Here is how I searched 14 crystals that contain germanium for a Young's modulus of 24 GPa, within 5 GPa. The runs used PET-OMat-S in UPET, one candidate at a time. Earlier calculations give the volume per atom for each candidate:

\begin{tabular}{lrr}
\hline
candidate & structure & volume per atom (Å³) \\
\hline
Si5GeSn2 & Amm2 & 24.254 \\
MgCdGePbO6 & R3 & 12.082 \\
CoNi2PtSi2Ge2 & Pm & 13.619 \\
Pd4Pt2Ge3 & Amm2 & 15.669 \\
Si5Ge4Sn3 & P31m & 25.290 \\
Ti3V3Si2Ge & P-62m & 14.801 \\
Si5Ge3PbC3 & Pm & 16.597 \\
SiGe5N8 & R-3m & 9.909 \\
Ni2SiGe & P2\_1/m & 12.894 \\
GeSnO4 & F-43m & 25.096 \\
KGeI3 & cubic perovskite & 42.258 \\
Zn2SiGeP4 & I-4 & 19.886 \\
LiFe6Si2Ge2 & R3m & 12.325 \\
YScGe & I4/mmm & 23.428 \\
\hline
\end{tabular}

Among crystals that contain germanium, a larger volume per atom mostly goes with a lower Young's modulus. That guides the choice here.

The first candidate was Ni2SiGe. Its Young's modulus came out at 148 GPa. Too high. Next was GeSnO4, with a larger volume per atom of 25.096 Å³. The result was 49 GPa. A straight line through the last two results puts the target at a volume per atom of about 28.177 Å³. Of those left, Si5Ge4Sn3 comes nearest, at 25.290 Å³. It gave 95 GPa. The rule of thumb failed for Si5Ge4Sn3. Its result moved away from the target, so volume per atom doesn't decide everything. The search went on. Since the result is above the target, KGeI3 is chosen next for its larger volume per atom of 42.258 Å³. Its result is 27 GPa. That matches 24 GPa within the tolerance. This is the one. It took four runs.